This example shows how to search 10 crystals of space group Ima2 for a mean nearest-neighbour distance of 2.2223 Å, to within 0.0300 Å, by calculating the mean nearest-neighbour distance of one candidate at a time with r2SCAN in the unnamed plane-wave code. We can make use of the mean atomic mass, which is known for every candidate and given in this table.

\begin{tabular}{lr}
\hline
candidate & mean atomic mass (u) \\
\hline
ZnGeN2 & 42 \\
HfMoSi & 101 \\
ZrTaSi & 100 \\
PbSeS & 106 \\
TiPbN2 & 71 \\
MoSiC2 & 37 \\
ZrRuSi & 73 \\
Lu2SO2 & 83 \\
HfTaSi & 129 \\
Ba2In2O5 & 65 \\
\hline
\end{tabular}

Earlier results for crystals of space group Ima2 show that those with a higher mean atomic mass mostly have a larger mean nearest-neighbour distance. We use this to guide our choice. Our first calculation is for Lu2SO2, and it gives 2.2973 Å. We are above the target, so we go to ZrRuSi, whose mean atomic mass is lower at 73 u. This gives 2.5771 Å. This time the rule of thumb fails: ZrRuSi is further from the target than before. So mean atomic mass is not all that counts, and we keep going. We are above the target, so we go to ZnGeN2, whose mean atomic mass is lower at 42 u. This gives 1.8544 Å. Fitting a straight line to the last two results, we expect the target near a mean atomic mass of 58 u. We try Ba2In2O5, the nearest remaining candidate at 65 u, and get 2.2153 Å. This lies within the tolerance, so we have found our crystal after four runs.